At which biaxial strain in its plane does the band gap of BiTeI (single layer) reach 1.40 eV, within 0.01 eV? We answer this with PBE calculations in GPAW. We can run calculations at -0.75, 0, +0.75 and +1.5 %, and at no other settings.

The first run, at +0.75 %, gives 1.45 eV. The result lies above the target. To learn which way to go, we add a run at 0 %, which gives 1.50 eV. A linear estimate through the two most recent results points to about +1.50 %. At +1.5 %, the nearest setting available, we get 1.40 eV. Since this lies within the tolerance, no further runs are needed.